## Finding the pressure at which CaMg2Bi2 (P-3m1) reaches a target elastic constant C44

This search varies the pressure for CaMg2Bi2 (P-3m1) until its elastic constant C44 comes within 0.4 GPa of 30.4 GPa. Each run uses PBEsol in VASP 6.6.1. Runs are possible only at 0, 1, 2 and 4 GPa.

The first try uses 0 GPa and yields 26.1 GPa. The opening run takes an extreme setting. Its value comes out too low, so only the settings on one side stay in play. Next is 2 GPa, which gives 30.3 GPa. The value falls within the tolerance. No further run is needed.